# Matching a target Debye temperature within crystals that contain copper

The question is which of 13 crystals that contain copper reaches a Debye temperature of 288.9 K, within 7.0 K. Each candidate is calculated in turn, with PBEsol in the unnamed plane-wave code.

For each candidate, earlier calculations provide the volume per atom. These values are listed below.

```
candidate,volume per atom (Å³)
Tl2CuAgTe4 (I-4),32.33
Be2GaCuS4 (I-42m),16.13
CdCu2SnSe3S (Cm),23.12
BeCu2GeTeSe3 (P1),21.09
Al5Cu (C2/m),15.22
CaCuBi (Pnma),23.03
AlCu8 (I4/mmm),11.61
Sr3Cu2PbO6 (P-1),14.34
BeCu2GeTe4 (I-4),25.00
ScInCu2O4 (C2/m),13.13
Al3CuP2Se2 (P-4m2),20.86
AlGaCu2Te2Se2 (C2),24.03
ScCu (CsCl type),16.52
```

Earlier data on crystals that contain copper: volume per atom and Debye temperature mostly move in opposite directions. So a larger volume per atom points to a lower Debye temperature. This guides the selection.

The search starts with Al3CuP2Se2. Result: 379.5 K.

The result is too high. Next is a crystal with a larger volume per atom: AlGaCu2Te2Se2, with 24.03 Å³. It gives 258.1 K.

A straight line through the last two results puts the target at a volume per atom of about 23.23 Å³. Of the candidates left, CdCu2SnSe3S comes nearest with 23.12 Å³, and it gives 234.2 K.

The result of CdCu2SnSe3S contradicts the rule of thumb. It lies further from the target. The volume per atom is not the only factor. The search goes on. Since the result is below target, BeCu2GeTeSe3 is chosen for its smaller volume per atom of 21.09 Å³. It gives 290.6 K.

The result is within the tolerance. This crystal is the answer. The search took four runs.